The aim is to find, among 11 crystals of space group R-3m that contain carbon, a crystal whose Fermi velocity is 4.009 ×10⁵ m/s to within 0.100 ×10⁵ m/s. Candidates are calculated one after another using PBEsol in VASP. Prior to these calculations, all structures were relaxed using PBE.

Each candidate is listed below together with its known mean atomic mass.

| candidate | mean atomic mass (u) |
|---|---|
| Ti2CN | 30.44 |
| Nb2CN | 52.96 |
| ZrVC2 | 41.55 |
| Ti2CO | 30.94 |
| TaVC2 | 63.98 |
| ScVC2 | 29.98 |
| NbVC2 | 41.97 |
| TiVC2 | 30.71 |
| Zr2CO | 52.61 |
| Hf2CO | 96.25 |
| ScNbC2 | 40.47 |

For crystals of space group R-3m that contain carbon, previous results indicate that the Fermi velocity is mostly higher where the mean atomic mass is higher. The choice of candidates is guided accordingly.

1. For the first candidate, Ti2CO, the Fermi velocity comes out as 4.490 ×10⁵ m/s.
2. Being too high, the last result points to a lower mean atomic mass. ScVC2, with 29.98 u, is calculated next and gives 3.968 ×10⁵ m/s.

With this result inside the tolerance, the crystal is identified and the search stops.